Share of Br replaced by Cl needed to reach a target band gap in LiBr (rock salt)

Using PBEsol in Quantum ESPRESSO, we determine at which share of Br replaced by Cl the band gap of LiBr (rock salt) comes to 5.3 eV, within 0.1 eV. Keep in mind that runs exist only for 0, 25, 50, 75 and 100 %, so the answer must be one of these settings.

We begin at 100 %, where the calculation gives 6.3 eV.

The search began at one boundary of the settings, where the value proved too high. Moving to the only side left, it tries 50 % and finds 5.5 eV.

Going on in the same direction, the next calculation is at 25 %. It gives 5.3 eV.

This is close enough to 5.3 eV to stop, after three runs in total.